The task is to locate the biaxial strain in the (001) plane for which the mean nearest-neighbour distance of Ni3Pd2PtSi3 (Pm) equals 2.3555 Å, with a tolerance of 0.0001 Å. All runs use MACE-MPA-0 in MACE 0.3.16. Because the runs were restricted to -2, -1, 0, +1 and +2 %, intermediate settings are not considered here.

A first calculation is made at 0 % and gives 2.3495 Å. As the result is too low and stretching a crystal usually moves its atoms apart, the search moves to +2 %. That run gives 2.3558 Å. Since the results at 0 % and +2 % bracket the target, +1 %, which lies between them, is tried next and yields 2.3555 Å. This lies within the tolerance, and the search ends.